This section looks for the biaxial strain in the (001) plane at which the density of ZnSn3O4 (Pmm2) is 5.48 g/cm³, within 0.01 g/cm³. All runs use PBE+D3 in CP2K 2026.2. Calculations can be carried out only at the following settings: 0, +1, +2 and +3 %.

The first run, at 0 %, gives 5.63 g/cm³. So far the result is too high, and stretching a crystal usually lowers its density. This points to +2 % as the next setting, which yields 5.48 g/cm³. This meets the target of 5.48 g/cm³ within the tolerance, and no further runs are needed after two runs.